**A screen of crystals of four elements for a chosen mean nearest-neighbour distance**

This search looks among 15 crystals of four elements for one whose mean nearest-neighbour distance equals 2.2232 Å, within 0.0300 Å. Candidates are calculated one after the other with PET-OMat-S in UPET. The following table gives the mean atomic mass of every candidate, which is known in advance.

```
candidate          mean atomic mass (u)
HfCd2GeO6 (R3)                       57
Al2InB3Sb6 (Cm)                      78
HfTiPb2O6 (I4mm)                     74
HfTi2MoC4 (P2/m)                     52
TiNb3CN3 (P4/mmm)                    48
Pd2Sb2PBr (P2_1)                     95
Co2NiRuSi8 (C2/m)                    42
LaMnBiO (P4/nmm)                    105
Ga2SbAs2P (Imm2)                     74
Li3Ni3RuO8 (R-3m)                    28
Al2In4Sb3P3 (Cm)                     81
LiInCdNi (F-43m)                     73
Ti4AlSiC2 (P-6m2)                    34
VCrCd2Pt2 (R3m)                     120
HfVSiC (R3m)                         67
```

Previous results for crystals of four elements point to a common trend, in which candidates with a higher mean atomic mass mostly have a larger mean nearest-neighbour distance. This trend is used to pick the next candidate.

The first candidate is Al2InB3Sb6, with a calculated mean nearest-neighbour distance of 2.4215 Å.

Since the value is too high, a candidate with a lower mean atomic mass is chosen next. This is HfCd2GeO6, whose mean atomic mass is 57 u, and its result is 2.0078 Å.

By a straight line through the two latest results, the target lies near a mean atomic mass of 68 u. So next is HfVSiC, at 67 u: 2.2498 Å.

That meets the target of 2.2232 Å within the tolerance, and the search stops after three runs.